# Screening crystals of three elements for a chosen density

This search covers 10 crystals of three elements. The target is a density of 5.57 g/cm³, within 0.08 g/cm³, and each candidate gets its own LDA run in Quantum ESPRESSO. For all candidates, the mean atomic mass is known in advance:

\begin{tabular}{lrr}
\hline
candidate & structure & mean atomic mass (u) \\
\hline
In2SeS & P-6m2 & 85.17 \\
NaZnSb & P4/nmm & 70.04 \\
MgTiO3 & R-3 & 24.03 \\
MgCd3Te4 & P-4m2 & 108.99 \\
HfGeSe & P4/nmm & 110.03 \\
Si3Ge3N8 & C2 & 29.59 \\
YSc5N6 & C2/m & 33.14 \\
TiSi2C3 & P3m1 & 23.34 \\
Al3BP4 & P-43m & 26.96 \\
GaInAs2 & Pmn2\_1 & 83.60 \\
\hline
\end{tabular}

Earlier results for crystals of three elements show that a higher mean atomic mass mostly goes with a higher density. This guides the choice. We start with NaZnSb, which gives 5.15 g/cm³. This is too low, so we pick a crystal with a higher mean atomic mass: In2SeS, at 85.17 u. It gives 5.35 g/cm³. From the last two results, a straight line gives about 101.81 u for the mean atomic mass. We take MgCd3Te4 (108.99 u) and get 5.52 g/cm³. The result meets the target of 5.57 g/cm³, so this is our crystal.